## Setting the mean nearest-neighbour distance of LuYAl2O6 (P4/mmm) by adjusting the pressure

Using VASP 6.6.1 at the r2SCAN level, I search for the pressure that brings the mean nearest-neighbour distance of LuYAl2O6 (P4/mmm) to 1.9769 Å, with a tolerance of 0.0020 Å. The settings available to me were 0, 4, 8 and 16 GPa, and I have no results in between.

I start at 4 GPa and obtain 1.9662 Å.

At this point my result was too low. It is known that pressure usually brings the atoms closer together, so the next setting I chose was 0 GPa, and it yielded 1.9773 Å.

The result agrees with 1.9769 Å within the tolerance, which concluded the search. In total I made two runs.

By interpolation between the runs, a value of exactly 1.9769 Å corresponds to roughly 0.14 GPa.